## Matching a required band gap within crystals that contain magnesium

Objective: identify which of 10 crystals that contain magnesium has a band gap of 7.814 eV, within 0.300 eV. The band gap is calculated with HSE06@PBE in GPAW 26.7.0, one candidate at a time. Before these calculations, all structures had been relaxed with PBEsol.

The mean atomic mass of each candidate is already known and is listed below.

```
candidate,mean atomic mass (u)
MgZn5O6 (C2),37
MgZnAsF (P3m1),46
MgF2 (P6_3/mmc),21
Mg4Sb2O (I4/mmm),51
Mg2ZnO3 (I4/mmm),27
MgSnBi2O6 (P4/mmm),66
MgSiO3 (Pnma),20
MgO (wurtzite),20
Mg5Cd3Se8 (P222),68
MgZnCd2Se4 (P3m1),79
```

For crystals that contain magnesium, earlier results show that those with a higher mean atomic mass mostly have a smaller band gap. The next candidate is chosen on this basis. The first candidate is MgZnAsF, with a band gap of 1.399 eV. To raise the value, a crystal with a lower mean atomic mass is taken: MgSiO3, at 20 u. Its result is 7.816 eV. This crystal meets the target of 7.814 eV within tolerance. The search ends after two runs.